Si2GeN4 (Pm): finding the pressure that gives the wanted minimum direct gap

The question is at what pressure the minimum direct gap of Si2GeN4 (Pm) reaches 4.26 eV, to within 0.03 eV. It is answered by calculations with PBE in the unnamed code. We can run at 0, 5, 10 and 20 GPa and at no other settings.

At 0 GPa the calculation returns 3.60 eV. As the opening run used the end-most setting and the result was too low, the search can only go one way from here. 10 GPa gave 4.03 eV. By a linear estimate the target sits at about 15.3 GPa, so the next run is at the nearest available setting, 20 GPa. Result: 4.28 eV. That is within the tolerance of the target, so the search stops here after three runs.